### Locating a target value of transverse speed of sound among crystals of three elements

The aim of this search is to identify, among 12 crystals of three elements, one whose transverse speed of sound equals 2.95 km/s to within 0.09 km/s. Each candidate was calculated individually with UPET 0.3.1 at the PET-MAD-S 1.6+D3(BJ) level. The following table lists, for each candidate, the mean nearest-neighbour distance established in earlier calculations.

```
candidate     structure  mean nearest-neighbour distance (Å)
Al2CS              P3m1                               2.0256
Ga3InSb4           P3m1                               2.6625
La2Br5Cl             Pm                               3.0490
AlInO3              R32                               1.9648
AgPO3             Fd-3m                               1.8477
In4SbAs3          P-43m                               2.6622
Li5Br2Cl3          R-3m                               2.5863
YIn2N3            P-3m1                               2.3480
ZrSiSe           P4/nmm                               2.6806
TaRuBi     half-Heusler                               2.6918
In2TeS           Pmn2_1                               2.6654
ScInS2             R-3m                               2.7262
```

Among crystals of three elements, a larger mean nearest-neighbour distance has in earlier results mostly gone with a lower transverse speed of sound. The selection of candidates was guided accordingly.

Starting with YIn2N3, the calculated transverse speed of sound is 3.62 km/s. Being above the target, this result points to a larger mean nearest-neighbour distance. In4SbAs3, with 2.6622 Å, was therefore calculated next and gives 1.99 km/s. A linear estimate from the two most recent results places the target near a mean nearest-neighbour distance of 2.4771 Å. The nearest remaining candidate is Li5Br2Cl3, with 2.5863 Å, which yields 2.85 km/s. After three runs, the search was stopped without a match. On the basis of the results obtained and the rule used to guide the search, the crystal sought should have a mean nearest-neighbour distance between 2.3480 Å and 2.5863 Å, but none of the untried candidates falls within this range. The closest value found was that of Li5Br2Cl3, at 2.85 km/s.